This section determines the share of As replaced by P at which the volume per atom of ZnGeAs2 (I-42d) equals 19.801 Å³ to within 0.100 Å³, using r2SCAN calculations in VASP 6.6.1. The set of settings at which runs are possible is limited to 0, 25, 50, 75 and 100 %.

At 50 %, the first calculation yields 21.166 Å³. This exceeds the target. To establish which way the value changes, a second run is made at 0 %, with the result 22.551 Å³. A straight line through the last two runs reaches the target at about 99 %. The nearest available setting, 100 %, gives 19.867 Å³. This value meets the target of 19.801 Å³ within the tolerance, and no further run is needed.